Searching crystals of space group C2 for a chosen band gap

We looked among 13 crystals of space group C2 for one whose band gap came to 4.360 eV, within 0.200 eV, calculating one candidate after another with HSE06@PBE in GPAW. The structures used here had first been relaxed with LDA.

The table gives the mean atomic mass of each candidate, known in advance.

| candidate | mean atomic mass (u) |
|---|---|
| Si2CO6 | 18 |
| Si2SnO6 | 30 |
| Mg5CdTe6 | 83 |
| Ca2MgCdSi4O12 | 26 |
| Hf3Ge3N8 | 62 |
| LaYTa2O8 | 60 |
| Hf2SiGe3N8 | 51 |
| Li2TaNbO6 | 38 |
| ZrHf2Si2SnO12 | 45 |
| HfSi2Ge3N8 | 40 |
| Si3Ge3N8 | 30 |
| Si2GeO6 | 25 |
| LaYTaNbO8 | 52 |

This rule held for crystals of space group C2 in earlier results: those with a higher mean atomic mass mostly had a smaller band gap. It shaped the order of the search. The first candidate was Mg5CdTe6, with a band gap of 0.974 eV. With the result too low, the next pick was Hf2SiGe3N8, whose mean atomic mass was lower at 51 u. It gave 4.346 eV. This was the crystal in question, since its value lay within the tolerance of the target.